**Looking through crystals of three elements for the target density of states near the Fermi level**

Goal: find which of 13 crystals of three elements has a density of states near the Fermi level of 0.442 states/eV per atom, within 0.020 states/eV per atom. We calculate the density of states near the Fermi level one candidate at a time with vdW-DF-cx in SIESTA. We take structures that were relaxed beforehand with rev-vdW-DF2, not with the method of these calculations.

The table below gives the mean atomic mass, known in advance, for each candidate.

| candidate | structure | mean atomic mass (u) |
|---|---|---|
| ReMoSe4 | P-6m2 | 99.67 |
| TiBrO | Pmmn | 47.92 |
| ReMoS4 | P-6m2 | 68.40 |
| Ga2Ge2Te5 | P-3m1 | 102.52 |
| ReSnTe4 | P-6m2 | 135.89 |
| Ti2SeS3 | P3m1 | 45.15 |
| VMoS4 | P-6m2 | 45.86 |
| ReSnTe4 | P3m1 | 135.89 |
| SnPbSe3 | R3m | 112.56 |
| NbWTe4 | P-6m2 | 131.19 |
| ZnGeSb2 | P-4m2 | 95.38 |
| TiReTe4 | P-6m2 | 124.08 |
| WSnTe4 | P3m1 | 135.49 |

Among crystals of three elements, a higher mean atomic mass mostly goes with a higher density of states near the Fermi level, according to earlier results. The search uses this to pick candidates.

The calculation for ReSnTe4 (P-6m2), our first pick, gives 0.680 states/eV per atom. That is too high, so we move to a crystal with a lower mean atomic mass: ZnGeSb2, at 95.38 u. It gives 0.416 states/eV per atom. Linear estimate: a mean atomic mass of about 99.37 u. Nearest remaining candidate: ReMoSe4 (99.67 u). Result: 0.630 states/eV per atom. The search ends with no match after three runs. Judging by the results and the guiding rule, the wanted mean atomic mass lies between 95.38 u and 99.67 u, but the untried candidates offer nothing there. The best result remains 0.416 states/eV per atom for ZnGeSb2.